### Matching a required effective electron mass within crystals that contain cadmium

Among 8 crystals that contain cadmium, a crystal with an effective electron mass of 0.26 mₑ (tolerance 0.01 mₑ) is sought. Candidates are calculated one after the other with r2SCAN+D3(BJ)-ATM using the unnamed plane-wave code. All crystal structures had first been relaxed with r2SCAN before the values were calculated. Earlier calculations have given the band gap for every candidate. These values are collected below.

| candidate | band gap (eV) |
|---|---|
| GaCd2AgS4 (I-42m) | 1.5 |
| Zn5Cd2S7 (R3m) | 2.0 |
| GaCd2AgSe2S2 (Fmm2) | 1.2 |
| GaCd2AgSe4 (I-42m) | 0.9 |
| Zn5Cd2Te7 (R3m) | 1.4 |
| Zn5Cd2Se7 (R3m) | 1.3 |
| BaCdSO (Cmcm) | 2.2 |
| Zn4Cd2Te3S3 (Cm) | 1.0 |

In earlier results for crystals that contain cadmium, the band gap and the effective electron mass mostly rise together: a larger band gap is accompanied by a larger effective electron mass. The choice of candidates follows this trend.

The first candidate is Zn5Cd2Se7, and its effective electron mass comes out as 0.12 mₑ.

The value falls short of the target. Next, Zn5Cd2S7 is chosen for its larger band gap (2.0 eV), and 0.19 mₑ is obtained.

Too low a value calls for a larger band gap, and BaCdSO, with 2.2 eV, is calculated next, yielding 0.26 mₑ.

The target, 0.26 mₑ, is met by this crystal, which is therefore the one sought.